Goal: a mean nearest-neighbour distance of 2.40 Å ± 0.01 Å for AlCoCuRu (P4mm), by varying the shear strain between [001] and [110]. Calculations: r2SCAN, VASP 6.6.1. Runs can be made at 0, +2.25, +4.5 and +6.75 % only.

A first run at 0 % yields 2.49 Å. Since the first run, at an end setting, already gave a value that is too high, only one side is left. Next: +2.25 %, giving 2.46 Å.

A linear estimate puts the target at about +6.7 %, so +6.75 % is next and gives 2.41 Å. This lies within the tolerance. Done after three runs.